**A target Fermi velocity among crystals that contain chlorine**

There are 10 crystals that contain chlorine to choose from. We want one whose Fermi velocity is 2.01 ×10⁵ m/s, within 0.10 ×10⁵ m/s, and we calculate one candidate at a time with PBE in GPAW 26.7.0. The atomic positions and cell shapes had already been relaxed with PBEsol. The present calculations start from those structures. The mean atomic mass of every candidate is known beforehand and is shown below.

| candidate | structure | mean atomic mass (u) |
|---|---|---|
| Ti2NCl | P-3m1 | 36.3 |
| BaZrPCl | R3m | 73.7 |
| Ni2NCl | P-4m2 | 41.7 |
| LiAuCl2 | Amm2 | 68.7 |
| Hg2PCl | R3m | 116.9 |
| Ni2PCl | P3m1 | 46.0 |
| KTiPCl | R3m | 38.3 |
| Ni2NCl | P3m1 | 41.7 |
| Cu2AsCl | P3m1 | 59.4 |
| Fe2AsCl | P-6m2 | 55.5 |

For crystals that contain chlorine, earlier results suggest a pattern. Where the mean atomic mass is higher, the Fermi velocity is mostly higher as well. We let this guide the search. The search opens with Cu2AsCl, whose Fermi velocity turns out to be 4.79 ×10⁵ m/s. That is too high, so next we pick a crystal with a lower mean atomic mass: Ti2NCl, at 36.3 u. It gives 1.95 ×10⁵ m/s. We stop at Ti2NCl. Its value of 1.95 ×10⁵ m/s meets the target of 2.01 ×10⁵ m/s, after two runs in total.